Calculations with rigid-ion Morse in LAMMPS are used to find at which pressure the density of MgZrAl2O6 (R32) comes to 4.76 g/cm³, within 0.01 g/cm³. Runs could be performed at 0, 1.5, 3, 4.5 and 6 GPa and at no other settings.

To begin with, a run at 0 GPa gives 4.63 g/cm³. Here the value was too low, and pressure raises the density. The next setting chosen on that basis was 1.5 GPa, giving 4.66 g/cm³. A straight line through the last two runs reaches the target at about 6.5 GPa. The nearest available setting is 6 GPa, which gives 4.76 g/cm³. Since this is within the tolerance of the target value, the search was complete after three runs.